Finding the shear strain between [010] and [001] that gives Fe5CoNi4 (C2/m) the wanted mean nearest-neighbour distance

Calculations with VASP at the PBE level are employed to determine the shear strain between [010] and [001] at which the mean nearest-neighbour distance of Fe5CoNi4 (C2/m) equals 2.461 Å within 0.005 Å. Only the settings 0, +2.25, +4.5 and +6.75 % are accessible to the calculations, which restricts the comparison to these points.

A calculation at 0 % provides the starting value of 2.500 Å. A value that is too high at the very end of the range leaves only the settings on one side to be tried, and the search accordingly moved to +4.5 %, where the result was 2.474 Å. A linear estimate based on the two latest runs gives roughly +6.8 %, and the calculation at the closest available setting, +6.75 %, returns 2.450 Å. No available setting satisfies the target of 2.461 Å. The results for the adjacent settings +4.5 % and +6.75 % lie on either side of it without coming within the tolerance, and the nearer of them, +6.75 %, gives 2.450 Å. Interpolating linearly between the two suggests that the target would be reached at about +5.7 %.